Using r2SCAN in GPAW, I search for the biaxial strain in the (010) plane that gives Si3GeO8 (C2/m) a band gap of 4.95 eV, with a tolerance of 0.02 eV. Only the following settings can be used for a run: -1, 0, +1 and +2 %.

The run at 0 % comes first and gives 4.83 eV. The value is below the target. With a single run I cannot tell which direction raises it, so I try +1 % next and get 4.71 eV. Drawing a straight line through the last two points, I expect the target at about −1.0 %. The run at −1 %, the nearest setting, gives 4.95 eV. This result is close enough to the target of 4.95 eV, and I end the search after three runs.

The following table gives the complete sequence of runs, in the order I ran them.

| strain (%) | band gap (eV) |
|---|---|
| 0 | 4.83 |
| 1 | 4.71 |
| −1 | 4.95 |